The aim is to find which of 11 single layers that contain chlorine has an ionisation energy of 6.741 eV, to within 0.100 eV. The ionisation energy is calculated for one candidate at a time with rSCAN in GPAW. These calculations start from structures that had already been relaxed with PBEsol. The band gap of each candidate, known from earlier calculations, is listed below.

```json
[
  {"candidate": "In4BrCl3", "band gap (eV)": 2.77},
  {"candidate": "InCl3", "band gap (eV)": 4.62},
  {"candidate": "YCl3", "band gap (eV)": 5.65},
  {"candidate": "In4Br3Cl", "band gap (eV)": 2.43},
  {"candidate": "MnCdBr2Cl2", "band gap (eV)": 2.83},
  {"candidate": "InCl", "band gap (eV)": 3.02},
  {"candidate": "CoClO", "band gap (eV)": 0.67},
  {"candidate": "CaHgCl4", "band gap (eV)": 3.31},
  {"candidate": "MnCdCl4", "band gap (eV)": 2.98},
  {"candidate": "CaZnCl4", "band gap (eV)": 4.91},
  {"candidate": "BiCl3", "band gap (eV)": 3.80}
]
```

Earlier results for single layers that contain chlorine show that those with a larger band gap mostly have a higher ionisation energy, which guides the choice of candidate. The first candidate is CaZnCl4, with an ionisation energy of 8.357 eV. This is too high, so a crystal with a smaller band gap is tried next: CaHgCl4, whose band gap is 3.31 eV. It gives 8.111 eV. The value is above the target. The next candidate has a smaller band gap: In4Br3Cl, at 2.43 eV, which gives 4.989 eV. The last two results, joined by a straight line, reach the target at a band gap of approximately 2.92 eV. The next candidate is therefore MnCdCl4 (2.98 eV), giving 6.803 eV. This crystal is therefore the one that was looked for, and no further candidates need checking.